This search looks for the pressure at which the change in volume per atom of ZrTiGe2O6 (P4/mmm) comes to −4.272 %, within 0.200 %. Each run uses PBE in GPAW 26.7.0. Only the values 2, 4, 6 and 8 GPa can be sampled in the calculations.

We start at 4 GPa. The result is −2.301 %. The value is too high. A second run, at 8 GPa, is needed to see which way to go. It gives −4.348 %. This is within the tolerance of the target. The search ends here.